The question was at which share of In replaced by Al the longitudinal speed of sound of InN (wurtzite) would come to 5.862 km/s, with a tolerance of 0.200 km/s. Calculations with PBE in the unnamed code were used to answer it. Runs were limited to 16.7, 66.7, 83.3 and 100 %, and the answer was sought among these settings only.

At 83.3 %, the first calculation gave 8.915 km/s. Because the value was too high and one run could not tell the direction, the next run was placed at 66.7 %. It gave 7.840 km/s. A straight line through the last two runs reached the target at about 36 %. The nearest available setting was 16.7 %, which gave 5.824 km/s. The value fell within the tolerance around the target of 5.862 km/s, which ended the search.